Here the target is a maximum zone-centre phonon frequency without LO shift of 112 cm⁻¹, within 20 cm⁻¹. There are 9 crystals that contain indium to choose from. We work through them one at a time with MACE-MPA-0 in MACE 0.3.16.

The table below gives the known mean atomic mass of each candidate.

| candidate | structure | mean atomic mass (u) |
|---|---|---|
| Li2InPd | F-43m | 58.8 |
| Li2InNi | F-43m | 46.8 |
| InNiAg | P3m1 | 93.8 |
| KLaTaInO6 | P4mm | 57.0 |
| In2CN | R-3m | 63.9 |
| GaInSb2 | P4/mmm | 107.0 |
| La2GaInO6 | R-3 | 55.8 |
| ScAl2InN4 | Pm | 33.7 |
| YInO3 | R3c | 50.3 |

Earlier work on crystals that contain indium helps here. In those crystals, the maximum zone-centre phonon frequency without LO shift mostly falls as the mean atomic mass rises. So we pick candidates accordingly.

Start with In2CN. The calculated maximum zone-centre phonon frequency without LO shift is 441 cm⁻¹. That is too high. So we pick a crystal with a higher mean atomic mass: InNiAg, whose mean atomic mass is 93.8 u. It gives 166 cm⁻¹. The last two results, joined by a straight line, point to a mean atomic mass of roughly 99.7 u. Next: GaInSb2 (107.0 u), result 121 cm⁻¹. This is the crystal we were looking for.